# Finding the share of Se replaced by Te that gives W3MoSe4S4 (Pm) a target mean nearest-neighbour distance

We want to find the share of Se replaced by Te that brings the mean nearest-neighbour distance of W3MoSe4S4 (Pm) to 2.477 Å, give or take 0.003 Å, using rev-vdW-DF2 in VASP. Runs can be done at 0, 25, 50, 75 and 100 %, but not at any setting in between or beyond.

The search begins at 50 %, with a result of 2.491 Å. The value is above the target, but one run alone cannot tell us which way to move. A second run at 25 % gives 2.475 Å. This lies within the tolerance, and we stop here after two runs.